### Formation energy target across crystals that contain gold

Search across 16 crystals that contain gold. Target formation energy: -0.64 eV/atom ± 0.03 eV/atom. Each candidate is run with PBEsol in GPAW. Volume per atom of the candidates, from earlier calculations:

```
candidate,structure,volume per atom (Å³)
LiAuI2,R3m,32.428
Au3Pd2,C2/m,16.169
Cu2AuBi3,P-3m1,22.234
InCoAu2,P3m1,16.628
In2Ag3Au3,P-6m2,17.857
Cu3Au3Sn2,P-6m2,16.629
InCu2Au2Sn,I4mm,17.590
Au3PtSn4,P2/m,21.822
LiAuSb,P4/nmm,21.959
KMnAuS2,I-4m2,21.693
LiAuSe,P6_3/mmc,19.593
YAlAu,half-Heusler,23.167
BaGa2Au3,P-3m1,21.986
TiAuPd,Cmme,15.778
YAuPb,half-Heusler,25.417
Ni2AuPd,I-4m2,13.308
```

The choice follows a trend seen before in crystals that contain gold. A larger volume per atom there mostly means a lower formation energy.

Starting with Cu2AuBi3, the formation energy comes out as 0.02 eV/atom.

The result is above target, so LiAuI2, with a larger volume per atom of 32.428 Å³, is next. It gives -0.70 eV/atom.

Result too low. Next candidate YAuPb, volume per atom 25.417 Å³, smaller than before. Result -0.77 eV/atom.

Against expectation, YAuPb lands further from the target. So volume per atom is not the only factor. Result too low. Next candidate YAlAu, volume per atom 23.167 Å³, smaller than before. Result -0.63 eV/atom.

YAlAu meets the target with -0.63 eV/atom, after four runs.